We sought to identify which of 11 crystals that contain selenium has a band gap of 4.445 eV, to within 0.100 eV, by calculating the band gap of one candidate at a time with PBE0@PBE in GPAW. The geometries were taken from earlier relaxations performed with PBEsol. The mean atomic mass, which is already known for every candidate, is listed below.

| candidate | structure | mean atomic mass (u) |
|---|---|---|
| Zn6Te5Se | P-4m2 | 92.4 |
| MgZnCd2Te3Se | P1 | 97.0 |
| SrLi4Se2Br2 | P4/mmm | 48.1 |
| Sr4Te3Se | Pm-3m | 101.5 |
| AlGa2InSe6 | Cm | 75.5 |
| K4SeS | R-3m | 44.6 |
| MgZn2CdSe4 | Pm | 72.9 |
| CdPbSeS | R3m | 107.7 |
| CdPbSe2O6 | Pm | 57.4 |
| Mg3Se2S | Imm2 | 43.8 |
| La2Se3 | P-3m1 | 102.9 |

Among crystals that contain selenium, earlier results show that a higher mean atomic mass generally goes with a smaller band gap. This trend guided the choice of candidates.

The first candidate, La2Se3, gave a band gap of 3.296 eV.

Since the value was too low, AlGa2InSe6 was calculated next, its mean atomic mass of 75.5 u being lower. The result was 1.570 eV.

AlGa2InSe6 did not follow the expected trend and moved the result away from the target. Since the mean atomic mass evidently does not account for everything, further candidates were calculated. To raise the value, a candidate with a lower mean atomic mass was selected. Mg3Se2S, with 43.8 u, gave 4.377 eV.

As the value lies within the tolerance, this is the crystal sought, found after three runs.